The question is which of 12 crystals that contain lanthanum has a bulk modulus of 101.7 GPa, within 5.0 GPa. We calculate the bulk modulus with MACE-MPA-0 in MACE, one candidate at a time. The table below lists the mean nearest-neighbour distance of each candidate, taken from earlier calculations.

| candidate | structure | mean nearest-neighbour distance (Å) |
|---|---|---|
| La5Y3H8O8 | P-4m2 | 2.35 |
| Ba3LaPb2 | Immm | 3.55 |
| KLaZr2O6 | Pmm2 | 2.20 |
| Li3LaMn2 | P6/mmm | 2.76 |
| LaCr2BO6 | R32 | 1.77 |
| LaY3P4 | I4/mmm | 2.86 |
| La4Mn2FeCoSn4 | I-42m | 2.89 |
| Li2LaSn | Heusler | 3.03 |
| LaCd2Ge2 | P-3m1 | 2.85 |
| RbLaGe2O6 | P4/mmm | 2.09 |
| LaTa2AlO8 | C2 | 1.93 |
| Li2LaGa | Heusler | 2.98 |

Among crystals that contain lanthanum, a larger mean nearest-neighbour distance has mostly gone together with a lower bulk modulus in earlier results. That trend helps decide which candidate to try next. The first candidate is LaCd2Ge2, and its bulk modulus comes out as 56.2 GPa. The result is below the target, which points to a crystal with a smaller mean nearest-neighbour distance. Next is La5Y3H8O8 (2.35 Å), giving 105.2 GPa. That matches the target of 101.7 GPa within the tolerance, and the search ends after two runs.